### Mean nearest-neighbour distance of Si7GeC8 (R3m) as a function of strain along [0001] under uniaxial stress

For Si7GeC8 (R3m), we look for the strain along [0001] under uniaxial stress that gives a mean nearest-neighbour distance of 1.863 Å within 0.002 Å. The mean nearest-neighbour distance is calculated with PET-OMat-S+D3(BJ), using UPET. Only the following settings can be used in a run: -3, -2, -1 and 0 %.

The first setting tried is 0 %, which gives 1.886 Å.

The next run uses −2 % and gives 1.864 Å. This choice follows from two facts: the value so far is too high, and stretching a crystal usually moves its atoms apart.

This result is within the tolerance, and the search ends after two runs.